We want the biaxial strain in the (0001) plane at which WSeS (P-3m1) has a minimum direct gap of 1.41 eV, to within 0.03 eV. The runs below use LDA (VWN) in FLEUR. Before these calculations, all structures had been relaxed with PBE+D3(BJ). Keep in mind that the calculations are available at -1.5, 0, +1.5 and +3 % and at no other settings.

Starting at −1.5 %, we obtain 1.90 eV.

Starting from an extreme setting, the first result was too high. Settings on that side are exhausted by definition, so we move inward to +1.5 %. The result there is 1.51 eV.

Since the last step moved toward the target without reaching it, we go further, to +3 %, and obtain 1.35 eV.

Neither +1.5 % nor +3 % gives a result within the tolerance, although the target of 1.41 eV falls between them and no setting lies in between. The nearer one is +3 %, with 1.35 eV. Linear interpolation suggests the target would be reached at about +2.4 %.